### Setting the lattice parameter a of K4VBiCl12 (R-3m) by way of the pressure

We look for the pressure that brings the lattice parameter a of K4VBiCl12 (R-3m) to 6.91 Å (tolerance 0.02 Å), calculating with r2SCAN in VASP. Only a fixed set of settings can be run here: 0, 1.5, 3 and 6 GPa.

At 0 GPa, the result is 7.08 Å. We are too high at the moment. Since pressure usually shortens the lattice parameters, 1.5 GPa is the sensible next step. It comes out at 6.90 Å. That matches 6.91 Å within the tolerance, so no more runs are needed.